Determination of the strain along [001] under uniaxial stress that sets the volume per atom of Ta2WCN2 (Pm)

Target: a volume per atom of 11.481 Å³ for Ta2WCN2 (Pm), within 0.010 Å³. Parameter: strain along [001] under uniaxial stress. Method: r2SCAN in VASP. Only the settings 0, +1.2, +2.4 and +3.6 % can be run.

The first run, at 0 %, gives 11.359 Å³.
Stretching a crystal usually gives it more volume, and the value so far is too low. The next run accordingly uses +2.4 % and yields 11.485 Å³.
The deviation from the target is within the tolerance, which ends the search.